## Target longitudinal speed of sound within a set of crystals of space group P4/mmm

We look for a crystal among 9 crystals of space group P4/mmm with a longitudinal speed of sound of 5.89 km/s, to within 0.08 km/s. Each run covers one candidate, with PET-OMat-S in UPET 0.3.1. For each candidate, the volume per atom from earlier calculations is listed below.

| candidate | volume per atom (Å³) |
|---|---|
| FePd6Sb | 15.66 |
| Ti2Ru3W | 14.72 |
| MnCd2 | 22.38 |
| TiTaC2 | 10.75 |
| TiGa2Ag | 16.35 |
| TaWC2 | 10.87 |
| Al2AsP | 17.52 |
| Fe3Ni2Pt | 12.21 |
| TaRu | 15.99 |

For crystals of space group P4/mmm, earlier results link a larger volume per atom mostly to a lower longitudinal speed of sound. The next candidate is chosen accordingly.

TaWC2 comes first and gives 6.15 km/s.

Since the value is too high, we pick Ti2Ru3W, whose volume per atom is larger at 14.72 Å³. The result is 5.88 km/s.

The target of 5.89 km/s is met, and the search ends with this crystal.